Finding the biaxial strain in the (0001) plane at which ScMnIn2Ni4 (R-3m) reaches a target volume per atom

The volume per atom of ScMnIn2Ni4 (R-3m) should come to 15.11 Å³, within 0.03 Å³. Calculations in MACE with MACE-MPA-0 show at which biaxial strain in the (0001) plane this happens. Runs are possible only at -1.5, -0.75, 0, +0.75 and +1.5 %.

The first try uses 0 % and yields 14.78 Å³. The value so far is too low. Since stretching a crystal usually gives it more volume, the next run uses +0.75 %. It gives 14.93 Å³.

The linear estimate from the last two runs is about +1.65 %. We run at +1.5 %, the closest available setting, and get 15.09 Å³. With this result inside the tolerance, the search ends. It takes three runs in all.